The aim is to identify, among 12 crystals that contain strontium, a crystal whose minimum direct gap is 1.8 eV within 0.1 eV. Calculations with optB86b-vdW in VASP 6.6.1 are performed on one candidate at a time. The calculations rest on crystal structures obtained beforehand by relaxation with PBE.

The candidates and their known values of the mean atomic mass are presented in the following table.

| candidate | structure | mean atomic mass (u) |
|---|---|---|
| Sr2ZrHfO6 | Pmna | 54.09 |
| SrMoGeO6 | P312 | 39.13 |
| SrCaTi2O6 | Pmm2 | 31.94 |
| BaSrTi2O6 | Fm-3m | 41.67 |
| BaSrTi2O6 | Pmm2 | 41.67 |
| Sr4HfO6 | R-3c | 56.81 |
| SrTi2PbO6 | Pmm2 | 48.65 |
| BaSrHf2O6 | Fm-3m | 67.79 |
| Sr2ScBiO6 | Imm2 | 52.52 |
| BaSrCa2Ti4O12 | I4/mmm | 34.43 |
| SrTi2PbO6 | I4mm | 48.65 |
| BaSrZr2O6 | Fm-3m | 50.34 |

In crystals that contain strontium, a higher mean atomic mass has usually been associated with a larger minimum direct gap. This observation, limited to crystals that contain strontium, guides the order in which candidates are examined. The first candidate is SrTi2PbO6 (Pmm2), and its minimum direct gap comes out at 2.9 eV. Because this value is above the target, the next calculation concerns BaSrCa2Ti4O12, whose mean atomic mass is lower, at 34.43 u. It returns 1.8 eV. The target is reached with BaSrCa2Ti4O12, at 1.8 eV, after two runs in total.